# The density of crystals of two elements: a search for a given value

Among 10 crystals of two elements, a crystal with a density of 2.6 g/cm³ within 0.4 g/cm³ is sought. The candidates are calculated one after another with PBEsol in GPAW. The following table gives the mean atomic mass of every candidate, which is known in advance.

\begin{tabular}{lr}
\hline
candidate & mean atomic mass (u) \\
\hline
CoCu2 (I4/mmm) & 62.01 \\
Ta3Al (R-3m) & 142.46 \\
TiGe (Pnma) & 60.25 \\
Si3C (P3m1) & 24.07 \\
CaH2 (fluorite) & 14.03 \\
AuSn (P2\_1/m) & 157.84 \\
YFe2 (P6\_3/mmc) & 66.87 \\
Ni3Cu (Cu3Au type) & 59.91 \\
MoSi2 (P6\_222) & 50.71 \\
MnAl (CsCl type) & 40.96 \\
\hline
\end{tabular}

Earlier results indicate that, within crystals of two elements, the density mostly rises with the mean atomic mass: those with a higher mean atomic mass have a higher density. The search was directed on this basis.

Calculation of CoCu2 as the first candidate yields 9.3 g/cm³.

To lower the result, a crystal with a lower mean atomic mass is selected: Si3C (24.07 u). Its calculation yields 2.7 g/cm³.

This crystal meets the target within the tolerance and is thus the one being looked for.